This section determines which biaxial strain in the (001) plane brings the density of Ta2WMo2 (Fmmm) to 14.37 g/cm³ within 0.03 g/cm³, using PET-OMat-S in UPET. Calculations are available only at -1.5, 0, +1.5 and +3 %.

The initial run is made at +3 % and gives 14.18 g/cm³. So far the value is too low. It is known that stretching a crystal usually lowers its density. The next run accordingly used +1.5 % and obtained 14.39 g/cm³. This lies within the tolerance, and the search ends after two runs.